# Biaxial strain in the (001) plane required for a given density in TiRu3O8 (Immm)

Target: density of TiRu3O8 (Immm) equal to 6.06 g/cm³, within 0.01 g/cm³. The biaxial strain in the (001) plane needed is found from PBE calculations in CP2K. The available settings are limited to -0.8, 0, +0.8 and +1.6 %.

The search begins at −0.8 %, which gives 6.21 g/cm³.

Because stretching a crystal usually lowers its density, and the value obtained so far is too high, the search was moved to 0 %. This run gave 6.13 g/cm³.

The last two runs, joined by a straight line, put the target near +0.70 %. At +0.8 %, the nearest available setting, 6.06 g/cm³ is obtained.

This meets the target of 6.06 g/cm³ within the tolerance. No further runs were made.